Finding the strain along [001] under uniaxial stress that gives Be4CdTe5 (I-4m2) a set volume per atom

Unnamed-code calculations with HISS guide the search. The target is a volume per atom of 24.55 Å³ for Be4CdTe5 (I-4m2), within 0.01 Å³. We vary the strain along [001] under uniaxial stress. Only a fixed set of settings is available: -1.6, -0.8, 0, +0.8 and +1.6 %.

We begin with 0 %. This gives 24.47 Å³. Physics points the way here: stretching a crystal usually gives it more volume. With the value too low, we pick +0.8 %. The result is 24.54 Å³. That is close enough to 24.55 Å³, and we stop here after two runs.